Looking among 11 crystals of space group R-3c for an effective electron mass of 0.48 mₑ within 0.01 mₑ. Effective electron mass is calculated for one candidate at a time, with r2SCAN in VASP. Before these runs, each structure was relaxed with PBE.

Each candidate already has a calculated band gap, listed below.

| candidate | band gap (eV) |
|---|---|
| LaGaO3 | 4.08 |
| LuYO3 | 4.33 |
| GaBiO3 | 2.75 |
| AlF3 | 8.54 |
| YGaO3 | 4.43 |
| GaInO3 | 1.82 |
| AlInO3 | 2.58 |
| Cs4BaBr6 | 4.89 |
| ScInO3 | 2.41 |
| Al2O3 | 6.76 |
| Y2O3 | 5.06 |

The choice is guided by earlier results for crystals of space group R-3c: where the band gap is larger, the effective electron mass is mostly larger.

GaBiO3 first: 0.45 mₑ.

The value lies below the target, and a candidate with a larger band gap is taken: LuYO3 (4.33 eV), which gives 0.49 mₑ.

It is within tolerance, so this is the crystal sought.